Finding the thickness of a film with (010) faces that gives WMoSi2Ge2 (Cm) a target mean nearest-neighbour distance

We determine the thickness of a film with (010) faces at which the mean nearest-neighbour distance of WMoSi2Ge2 (Cm) reaches 2.56 Å within 0.01 Å, using PET-OMat-S calculations in UPET 0.3.1. Runs are available at 4.9, 6.6, 8.2 and 9.8 Å and at no intermediate values.

Initially, at 8.2 Å, the value is 2.60 Å. Above target after one run, the search continues at 9.8 Å, with a result of 2.61 Å.

Since the previous step moved away from the target, the search turns to 6.6 Å, yielding 2.58 Å. Further along, at 4.9 Å, the result is 2.56 Å. Agreement with the target of 2.56 Å is within the tolerance, which concludes the search after four runs.